Using BEEF-vdW in VASP 6.6.1, I searched for the biaxial strain in the (0001) plane at which MoTe2 (P6_3/mmc) has a volume per atom of 26.700 Å³, within 0.080 Å³. The answer has to come from runs at -3, -2, -1 and 0 %, as I cannot run at any other setting.

I started at 0 %, which gives 26.890 Å³. So far the value is too high. Since stretching a crystal usually gives it more volume, I moved to -2 %, which gives 26.081 Å³. The target lies between the results at -2 % and 0 %, so I ran -1 %, which lies between them. It gives 26.486 Å³. No available setting meets the target. The results for the neighbouring settings -1 % and 0 % enclose 26.700 Å³, yet both fall outside the tolerance. I list 0 % as the closest, with 26.890 Å³, and linear interpolation between the two gives about -0.5 %.